Calculations with PET-OMAD-S in UPET 0.3.1 are used to find the pressure at which the density of Sn2Se6C (C222) is 4.466 g/cm³, within 0.040 g/cm³. Only the settings 0, 1.5, 3, 4.5 and 6 GPa are accessible to the calculations.

The search begins at 1.5 GPa, where the value is 4.281 g/cm³.

The current value is too low. It is known that pressure raises the density. The search therefore moves to 3 GPa, which yields 4.477 g/cm³. Since this is within the tolerance, the search terminates here, having required two runs.